# Finding a crystal with a set band gap among films that contain aluminium

Among 8 films that contain aluminium, we look for one with a band gap of 3.8 eV, within 0.1 eV. The band gap is calculated with PBE in VASP 6.6.1 for one candidate after another. Earlier calculations give the following values of mean nearest-neighbour distance for the candidates.

| candidate | crystal structure | film | mean nearest-neighbour distance (Å) |
|---|---|---|---|
| TaAlO4(110) | C2/m | 10.9 Å | 1.855 |
| EuAl2Si2(11-20) | P-3m1 | 6.3 Å | 2.598 |
| AlW2Si3(110) | P4mm | 4.6 Å | 2.561 |
| Al5As2P3(11-20) | R3m | 7.9 Å | 2.371 |
| Al2Au(110) | antifluorite | 6.4 Å | 2.619 |
| La3Al2Ga3Sn(100) | – | 13 Å, Sn at the surface | 2.874 |
| AlGaO3(11-20) | R3c | 7.4 Å | 1.857 |
| AlGa2InAs4(11-20) | R3m | 8.3 Å | 2.492 |

To choose the next candidate, we use a trend seen in earlier results for films that contain aluminium: where the mean nearest-neighbour distance is larger, the band gap is mostly smaller.

The first candidate is Al2Au(110), and its band gap comes out as 0.0 eV. The result is below the target. We therefore try TaAlO4(110), with a smaller mean nearest-neighbour distance of 1.855 Å, and obtain 3.8 eV. This is the crystal we were looking for, and the search ends here after two runs.